Question: at which biaxial strain in the (001) plane does the strain normal to the plane of Ba2TiSnO6 (Fm-3m) reach -1.498 %, within 0.200 %? We answer it with calculations using PBEsol in VASP 6.6.1. The available settings are -2.4, -1.2, +1.2 and +2.4 %. There are no runs at any other setting.

Starting point: -2.4 %, which gives 1.736 %. Current value: too high. The physics says that a crystal that is stretched in a plane usually gets thinner across it, so the next setting is -1.2 %, and it yields 0.837 %. Draw a straight line through the last two points: it hits the target near +1.9 %. We take +2.4 %, the closest setting, and get -1.487 %. Inside the tolerance. The search finishes after three runs.